This section describes a search: at which biaxial strain in the (001) plane does the band gap of Si7Ge (I-42m) come to 0.40 eV, within 0.01 eV? The calculations were done with LDA, using VASP. We took the structures as relaxed with PBE and did not relax them again. We can run the calculation at -1.5, -1, -0.5 and 0 %, and at no other setting.

At −1.5 %, the first calculation gives 0.25 eV. Because the first run already sat at the end of the range and came out too low, every remaining setting lies on one side of it. We therefore continued with −0.5 % and obtained 0.36 eV.

Drawing a straight line through the last two results, we expect the target at about −0.14 %. The nearest setting we can use is 0 %, and it gives 0.41 eV. The result lies within the tolerance, which completes the search after three runs.

The runs discussed above are listed in the table that follows, in the order they were performed.

| strain (%) | band gap (eV) |
|---|---|
| −1.5 | 0.25 |
| −0.5 | 0.36 |
| 0 | 0.41 |